# Crystals that contain magnesium: screening by band gap

The band gap of 14 crystals that contain magnesium is calculated one candidate at a time, with revPBE in GPAW, until one comes within 0.2 eV of 5.2 eV. These calculations used structures relaxed in advance with PBEsol. The mean atomic mass of each candidate is already known and is listed below.

```
candidate    structure  mean atomic mass (u)
Mg3SeS2         I4/mmm                    36
Mg3Zn3Te5Se       P31m                    82
CaMgC2O6           R-3                    18
Mg3ZnO4           Cmmm                    25
MgPb3Se4         Pm-3m                   120
MgZnGe2O6           Cm                    33
MgCrPBr           Pmm2                    47
Mg2AlTlCl8        Cmmm                    47
MgSiP2          Pna2_1                    29
Mg3PbSe4         Pm-3m                    74
LaMg2TaO6          R-3                    46
La2MgGeO6       P4/mmm                    47
MgZn2S3          I-4m2                    42
Mg3ZnO4          Pm-3m                    25
```

For crystals that contain magnesium, a higher mean atomic mass has in earlier results usually been accompanied by a smaller band gap. The next candidate was selected accordingly. Starting with Mg3PbSe4, the calculated value is 0.0 eV. The value falls short of the target. The next candidate therefore has a lower mean atomic mass: CaMgC2O6, at 18 u, which gives 5.2 eV. As the result lies within the tolerance, the search ended with this crystal.